A screen of crystals of four elements by maximum zone-centre phonon frequency without LO shift

Which of 13 crystals of four elements has a maximum zone-centre phonon frequency without LO shift of 461.64 cm⁻¹, within 30.00 cm⁻¹? The maximum zone-centre phonon frequency without LO shift was calculated for one candidate at a time with PBEsol in VASP. For each candidate, the bulk modulus has already been calculated. These values are collected below.

| candidate | bulk modulus (GPa) |
|---|---|
| SiGeSn2O8 (I-4m2) | 197.1 |
| HfCu2HgS4 (I-42m) | 79.5 |
| Al2Ga3InP6 (P-4m2) | 82.1 |
| Al2GaBN4 (P3m1) | 218.3 |
| Li2Ga2TeSe3 (C2) | 35.9 |
| HfSi2GeO8 (P-1) | 255.1 |
| MgHfB2O6 (R-3) | 148.0 |
| CaGe2PbO6 (Fm-3m) | 185.9 |
| CaHgAsI (Pmm2) | 19.1 |
| Al2GaAsP2 (Cm) | 81.0 |
| AlInCu2O4 (R-3m) | 151.7 |
| BaGaGeH (P3m1) | 49.3 |
| Ti2SiGeO8 (I-4m2) | 227.3 |

For crystals of four elements, earlier results indicate that the maximum zone-centre phonon frequency without LO shift is mostly higher where the bulk modulus is higher. The choice of candidates follows this tendency.

The search begins with CaHgAsI, which gives 234.68 cm⁻¹. The value lies below the target. HfCu2HgS4, whose bulk modulus is higher at 79.5 GPa, is therefore calculated next and gives 370.94 cm⁻¹. Linear estimate from the last two results: a bulk modulus of about 119.7 GPa. The closest remaining candidate is MgHfB2O6, at 148.0 GPa. It gives 1225.61 cm⁻¹. The last two results define a straight line. It reaches the target at a bulk modulus of about 86.8 GPa. Among those left, Al2Ga3InP6 is closest, at 82.1 GPa, and gives 456.68 cm⁻¹. Since the value is within the tolerance, this crystal is identified as the one sought, and no further candidates need to be examined.